# Finding a wanted work function within films with (100) faces that contain germanium

The aim was to find which of 11 films with (100) faces that contain germanium had a work function of 4.304 eV, within 0.040 eV. The work function was calculated for one candidate at a time with r2SCAN in the unnamed plane-wave code.

For reference, the candidates' mean nearest-neighbour distances from earlier calculations were as follows.

| candidate | crystal structure | film | mean nearest-neighbour distance (Å) |
|---|---|---|---|
| YRh2Ge2(100) | I4/mmm | 8.2 Å | 2.532 |
| LaGeSn(100) | I-4m2 | 4.3 Å | 2.829 |
| W2MoSi4Ge2(100) | Fmm2 | 6.9 Å | 2.541 |
| PdPtGe2(100) | Pmn2_1 | 5.5 Å | 2.463 |
| Ti2NiIrGe2(100) | Pmn2_1 | 3.9 Å | 2.429 |
| BaPdSiGe2(100) | I4mm | 6.8 Å | 2.684 |
| BaAg2Ge2(100) | I4/mmm | 6.8 Å | 2.730 |
| TiTaSi2Ge2(100) | C2 | 10.6 Å | 2.561 |
| CoIrSiGe(100) | P2_1 | 4.7 Å | 2.363 |
| VMo3Si2Ge2(100) | – | 10 Å, V at the surface | 2.487 |
| Y2Ni2Ge(100) | Immm | 4.1 Å | 2.481 |

Earlier data on films with (100) faces that contain germanium linked a larger mean nearest-neighbour distance with a smaller work function in most cases. This relation, limited to films with (100) faces that contain germanium, directed the search.

Candidate 1, BaAg2Ge2(100), gave a work function of 3.648 eV. Since the value fell short of the target, W2MoSi4Ge2(100) was chosen for its smaller mean nearest-neighbour distance of 2.541 Å. Its result was 4.329 eV. The match was found here, after two runs.